I searched 13 crystals that contain sulfur for a Sommerfeld coefficient of 3.1 mJ/(K²·mol of atoms), with a tolerance of 0.2 mJ/(K²·mol of atoms), calculating one candidate at a time with PBEsol+DMFT in w2dynamics. For the structures I used rVV10 relaxations done in advance, with a different method from the one used here. The DMFT results are for the paramagnetic state at 600 K. I collected the maximum instantaneous d-shell moment of the candidates from earlier calculations in this table:

```
candidate,structure,max. instantaneous moment of a d shell (μB)
MoS3,Cmcm,1.754
TiVS4,P-3m1,1.873
NbPt2S6,C2/m,1.692
Ga2CuS4,P-3m1,0.528
CrCo2S4,P-42m,1.944
VPt2S6,C2/m,1.935
VSnS4,P-3m1,1.919
HfVSe2S2,P-3m1,1.984
HfVS4,P-3m1,1.910
MoS2,P6_3mc,1.782
HfVSe2S2,P3m1,1.986
ZrVS4,P-3m1,1.917
VS2,P6_3mc,1.838
```

Among crystals that contain sulfur, a larger maximum instantaneous d-shell moment has mostly gone with a larger Sommerfeld coefficient in earlier results. I relied on that when picking candidates.

The first run, on VSnS4, gives 6.5 mJ/(K²·mol of atoms). With the value too high, the next candidate is NbPt2S6, with a smaller maximum instantaneous d-shell moment (1.692 μB). It yields 1.9 mJ/(K²·mol of atoms). Linearly, the last two results point to a maximum instantaneous d-shell moment of about 1.751 μB. The nearest remaining crystal is MoS3 with 1.754 μB. It comes out at 0.8 mJ/(K²·mol of atoms). That result for MoS3 goes against the trend, so the maximum instantaneous d-shell moment alone doesn't decide it. I continued from this point. To bring the value up, ZrVS4 is chosen for its larger maximum instantaneous d-shell moment (1.917 μB). Result: 6.1 mJ/(K²·mol of atoms). Fitting a straight line to the last two results, the target should be at a maximum instantaneous d-shell moment of roughly 1.825 μB. The closest remaining candidate is VS2 (1.838 μB), which gives 3.1 mJ/(K²·mol of atoms). That matches 3.1 mJ/(K²·mol of atoms), so this is the crystal I was after, found in five runs.